Search over share of Cd replaced by Mg for a target density of CdS (zinc blende)

This search looked for the share of Cd replaced by Mg that brought the density of CdS (zinc blende) to 2.49 g/cm³, within 0.20 g/cm³, using PBEsol+D3(BJ) calculations in SIESTA. The settings open to the runs were limited to 0, 25, 50, 75 and 100 %.

The search began at 50 %, which gave 3.57 g/cm³. Since the result was too high and a single run did not show the direction, 25 % was tried next. The value there was 4.26 g/cm³.

A straight line through the last two runs reached the target at about 89 %. The nearest available setting was 100 %, which gave 2.08 g/cm³. A linear estimate from the last two runs put the target at about 86 %, so the next run was at 75 %, the closest setting available. It gave 2.84 g/cm³. The search closed with no setting inside the tolerance. The results for 75 % and 100 %, two neighbouring settings, lay on either side of 2.49 g/cm³. Of these, 75 % was closer, giving 2.84 g/cm³. A linear estimate put the target at roughly 87 %.

Every run mentioned above appears in the table below, in the order it was made.

| share replaced (%) | density (g/cm³) |
|---|---|
| 50 | 3.57 |
| 25 | 4.26 |
| 100 | 2.08 |
| 75 | 2.84 |